**Searching crystals that contain yttrium for a target band gap**

The question here is which of 13 crystals that contain yttrium has a band gap of 5.0 eV, to within 0.2 eV. We calculate the band gap for one candidate at a time with AM05 in SIESTA 5.4.2.

Earlier calculations give the following mean nearest-neighbour distances for the candidates.

| candidate | structure | mean nearest-neighbour distance (Å) |
|---|---|---|
| La5YO9 | P3m1 | 2.3874 |
| Y3H5C | P-62m | 2.2352 |
| YCuO2 | P6_3/mmc | 1.9330 |
| YCdAu2 | Heusler | 2.9592 |
| YAlN2 | P3m1 | 2.0065 |
| Y2PS | P4/mmm | 2.7651 |
| YAl3O6 | R3 | 1.9114 |
| YTaO4 | P-4m2 | 2.0963 |
| Ba2YNbO6 | Fm-3m | 2.2175 |
| Y2Hf2O7 | C2/m | 2.0083 |
| YScTa2O8 | P2 | 1.9612 |
| Y2Si2O7 | C2/m | 1.7502 |
| YSc2InN4 | I4/mmm | 2.3062 |

Earlier results for crystals that contain yttrium show that those with a larger mean nearest-neighbour distance mostly have a smaller band gap, which guides the choice.

For Ba2YNbO6, the first candidate, the calculated band gap is 2.9 eV. Since the value is too low, a crystal with a smaller mean nearest-neighbour distance comes next. That is Y2Si2O7, at 1.7502 Å, and it yields 5.0 eV. That matches the target of 5.0 eV, and the search stops after two runs.